For Hf2TiSi4Ge (Pm), we search for the strain along [010] under uniaxial stress that yields a mean nearest-neighbour distance of 2.5221 Å within 0.0007 Å, running PET-OMat-S calculations in UPET. Runs are available at -1.2, 0, +1.2 and +2.4 % and at no other settings.

We begin at 0 % and obtain 2.5127 Å.

The value so far is too low. Since stretching a crystal usually moves its atoms apart, the search moves to +2.4 %, which gives 2.5217 Å.

With this result inside the tolerance, the search concludes.